# Reaching a set mean nearest-neighbour distance in ZnGeN2 (R3m) by adjusting the strain along [0001] under uniaxial stress

Which strain along [0001] under uniaxial stress brings the mean nearest-neighbour distance of ZnGeN2 (R3m) to 1.884 Å, give or take 0.001 Å? The answer comes from MACE-MPA-0+D3(BJ) calculations in MACE. Results are available for -2, -1, 0, +1 and +2 %, and nowhere in between.

The first run, at +2 %, gives 1.895 Å.

So far the result is too high, and stretching a crystal usually moves its atoms apart. This points to +1 % as the next setting. It gives 1.891 Å.

By a linear estimate from the last two runs, the target lies at about -0.8 %. Running at -1 %, the nearest available setting, gives 1.884 Å.

Since this lies within the tolerance of the target, no further runs are needed.